Searching among crystals that contain tellurium for a given formation energy

Which of the 10 crystals that contain tellurium has a formation energy of −0.565 eV/atom, within 0.010 eV/atom? We calculate the formation energy of one candidate after another with PBE+D3(BJ) in SIESTA 5.4.2. The following list gives the known mean atomic mass for all candidates.

| candidate | mean atomic mass (u) |
|---|---|
| Ga8TeSe6S (Cm) | 74.5 |
| Ga4TeSeS2 (P3m1) | 68.7 |
| Bi3SbTe3Se3 (R3m) | 136.8 |
| Mg2ZnHgTe3Se (Pm) | 97.0 |
| In4TeSeS2 (P3m1) | 91.2 |
| ZnIn2Te3Se (Cm) | 108.1 |
| CdHgTeSe (P3m1) | 129.9 |
| Cd2TeSe (P3m1) | 107.8 |
| Al4TeSeS2 (P3m1) | 47.3 |
| Mg3Ag2Te4 (P-43m) | 88.8 |

Within crystals that contain tellurium, those with a higher mean atomic mass have in earlier results mostly shown a higher formation energy, so the mean atomic mass serves as a guide when choosing among the candidates.

Beginning with In4TeSeS2, we find a formation energy of −0.485 eV/atom. That is too high, so the next candidate should have a lower mean atomic mass: Ga8TeSe6S, with 74.5 u, which gives −0.570 eV/atom. This is the crystal we were looking for, so the search ends here after two runs.